## Screening crystals of the Cu3Au type by their volume per atom

Calculations with PBE in VASP are used to identify which of 13 crystals of the Cu3Au type reaches a volume per atom of 19.26 Å³, within 0.60 Å³, by taking the candidates one at a time. Each candidate's mean atomic mass, known beforehand, appears in the table that follows.

| candidate | mean atomic mass (u) |
|---|---|
| BeRu3 | 78.06 |
| VBe3 | 19.49 |
| ZrNb3 | 92.49 |
| Pb3Cl | 164.26 |
| GaS3 | 41.48 |
| CuSb3 | 107.21 |
| NiGe3 | 69.15 |
| Rh3B | 79.89 |
| Si3Te | 52.96 |
| BaMn3 | 75.54 |
| CsGe3 | 87.70 |
| BiSe3 | 111.47 |
| AuSi3 | 70.31 |

Among crystals of the Cu3Au type, a higher mean atomic mass has mostly gone together with a larger volume per atom in earlier results, and the search uses this to decide which candidate to try.

The search begins with BiSe3, which yields 23.59 Å³. Being above the target, the result points toward a lower mean atomic mass, so we calculate CsGe3 (87.70 u) and find 27.56 Å³. The result for CsGe3 moved away from the target, against the rule of thumb, so the mean atomic mass is clearly not all that counts. The search continues nonetheless. Being above the target, the result points toward a lower mean atomic mass, so we calculate GaS3 (41.48 u) and find 17.28 Å³. A linear estimate from the last two results places the target at a mean atomic mass of roughly 50.38 u. Among those left, Si3Te, with 52.96 u, is nearest, and its result is 18.99 Å³. This is within the tolerance around the target of 19.26 Å³, so the crystal sought has been found.